At which biaxial strain in the (010) plane does the in-plane stress of ZrTaSiGe (Pmm2) reach 0.6 GPa, within 0.1 GPa? We answer this with PET-OMat-S calculations in UPET 0.3.1. We can only run the calculations at -1, -0.5, +0.5 and +1 %.

First setting: +1 %. Result: 1.5 GPa. The value so far is too high. Since more stretching needs more tensile stress, we move to -0.5 %, which gives -0.5 GPa. Following a straight line through the two latest results, the target should lie near +0.33 %. The run at +0.5 %, the nearest setting, gives 0.6 GPa. That is within the tolerance, and the search ends after three runs.